Out of 11 crystals of space group Cm, I looked for one with a formation energy of -1.60 eV/atom, within 0.06 eV/atom. Each candidate was calculated in turn using r2SCAN in VASP. The table below gives the mean atomic mass of every candidate, which was known beforehand.

| candidate | mean atomic mass (u) |
|---|---|
| Nb3W3C2N4 | 75.9 |
| AlGa3InAsP4 | 55.0 |
| Mg3Zn4O7 | 31.9 |
| In5Ag4AuSn2 | 120.0 |
| WMo7N8 | 60.5 |
| Al6Sb3AsP2 | 55.3 |
| Zr4HfPd2WSi8 | 72.8 |
| Sc2Ge2Te4Se | 91.6 |
| GeSn3Pb4 | 157.2 |
| Ta2Nb2N5 | 68.6 |
| YSc2Al3N6 | 28.7 |

The choice of candidates was guided by earlier results for crystals of space group Cm, in which a higher mean atomic mass is mostly accompanied by a higher formation energy.

First, Ta2Nb2N5 was calculated, and the result is -1.30 eV/atom. As this is too high, a crystal with a lower mean atomic mass was needed, and AlGa3InAsP4, at 55.0 u, gives -0.51 eV/atom. This is further from the target than before, despite the mean atomic mass of AlGa3InAsP4, so the mean atomic mass alone cannot guide the search. I carried on nonetheless. Since the result is too high, I moved to YSc2Al3N6, whose mean atomic mass is lower at 28.7 u, and this gives -1.59 eV/atom. The result is within the tolerance of the target, which means this is the crystal being looked for. The search took three runs.